Using PBEsol in Quantum ESPRESSO 7.5, we seek the strain along [0001] under uniaxial stress for which the uniaxial stress of InN (wurtzite) comes to -1.7 GPa, allowing a tolerance of 0.2 GPa. Only the settings -1, -0.5, +0.5 and +1 % were available for the calculations, and any answer must be drawn from them.

Starting at +1 %, the calculation returns 1.8 GPa.

The value so far was too high. Because more stretching needs more tensile stress, the next run used +0.5 %, which gave 0.9 GPa.

A linear estimate from the last two runs points to about -0.94 %, so we run at -1 %, the closest available setting, and obtain -1.7 GPa.

This lies within the tolerance, so the search ends here.